# Finding the biaxial strain in the (001) plane that gives Sr2ScReO6 (Fm-3m) the wanted density

I searched for the biaxial strain in the (001) plane that gave Sr2ScReO6 (Fm-3m) a density of 6.51 g/cm³ within 0.01 g/cm³, calculating each setting with PBEsol in GPAW. Runs were possible at 0, +0.75, +1.5 and +2.25 % and at no other settings.

At 0 %, the first result was 6.59 g/cm³.
Since stretching a crystal usually lowers its density and the current value was too high, the next run went to +1.5 %. That run gave 6.44 g/cm³.
A straight line through the last two runs reached the target at about +0.80 %. The nearest available setting was +0.75 %, which gave 6.51 g/cm³.
With that run inside the tolerance, the search was complete after three runs.